# Finding a crystal with a set maximum gap near the Fermi level among point defects in crystals that contain silicon

Which of 12 point defects in crystals that contain silicon has a maximum gap near the Fermi level of 2.7 eV, within 0.2 eV? Candidates are calculated one at a time, using r2SCAN in the unnamed plane-wave code. The distance to the site's neighbours of every candidate is known from earlier calculations. It is listed below.

| candidate | crystal structure | defect | mean distance to neighbours (Å) |
|---|---|---|---|
| Ni2SiO4 | spinel | Nb-doped, cell of 28 atoms | 1.8884 |
| ZnAg2SiO4 | Pc | In-doped, cell of 32 atoms | 2.0595 |
| ZnCu2SiSe4 | I-4 | Al-doped, cell of 32 atoms | 2.4235 |
| SiO2 | P3_221 | 8.33% Au | 1.9277 |
| SiC | P6_3mc | Pd-doped, cell of 48 atoms | 2.0692 |
| Si2N2O | Cmc2_1 | In-doped, cell of 40 atoms | 2.0434 |
| MgSiP2 | I-42d | Ge-doped, cell of 40 atoms | 2.3618 |
| HfSiO4 | I4_1/amd | Zn-doped, cell of 48 atoms | 1.8214 |
| HfSi4C5 | I-4 | B-doped, cell of 40 atoms | 2.0189 |
| Si5Ge7 | C2 | 20% Ga | 2.4206 |
| Ca2SiO4 | I4/mmm | H-doped, cell of 35 atoms | 1.8422 |
| Si3N4 | P6_3/m | O-doped, cell of 28 atoms | 1.8075 |

Among point defects in crystals that contain silicon, a larger distance to the site's neighbours mostly goes with a smaller maximum gap near the Fermi level. Earlier results show this. The choice of candidate follows it.

First up: Zn-doped HfSiO4, with a calculated maximum gap near the Fermi level of 5.6 eV. Too high. Pd-doped SiC, with a larger distance to the site's neighbours of 2.0692 Å, comes next. It yields 0.5 eV. A straight line through the last two results puts the target at a distance to the site's neighbours of about 1.9623 Å. Of the remaining candidates, SiO2 with 8.33% Au comes nearest, at 1.9277 Å. It gives 2.6 eV. The result matches 2.7 eV. This crystal is the answer.